## A screen of crystals of space group P-62m for a target density

This entry searches 8 crystals of space group P-62m for a density of 14.146 g/cm³. A deviation of 0.200 g/cm³ is accepted. Each candidate is calculated in turn with revPBE in SIESTA 5.4.2. The table gives the known mean atomic mass for every candidate.

```
candidate  mean atomic mass (u)
TiCoSi                    44.96
Ta2WN3                    97.96
TaNb5N6                   60.79
Co9RhIr2                  84.81
Ta2NbN3                   82.80
Mg2Zn                     38.00
Co9Rh2Ir                  77.37
Ta9Co2S6                 114.05
```

For crystals of space group P-62m, the mean atomic mass and the density tend to rise together. A higher mean atomic mass usually means a higher density. The search uses this pattern.

The first candidate is Co9Rh2Ir. Its density comes out as 10.491 g/cm³. The result falls short. Next comes Ta2WN3, with a higher mean atomic mass of 97.96 u. The calculation gives 14.110 g/cm³. This result meets the target of 14.146 g/cm³. The search ends with this crystal.